At which pressure does the volume per atom of CuBiF4 (R-3m) reach 12.9 Å³, within 0.1 Å³? r2SCAN calculations in VASP are used to find out. No settings other than 0, 2.5, 5, 7.5 and 10 GPa can be run.

The first run, at 0 GPa, gives 14.0 Å³.

The value so far is too high. Since pressure lowers the volume per atom, the next run uses 5 GPa, which gives 13.2 Å³.

A linear estimate from the last two points gives about 6.9 GPa. The closest setting available, 7.5 GPa, gives 12.9 Å³.

This meets the target within the tolerance, which ends the search.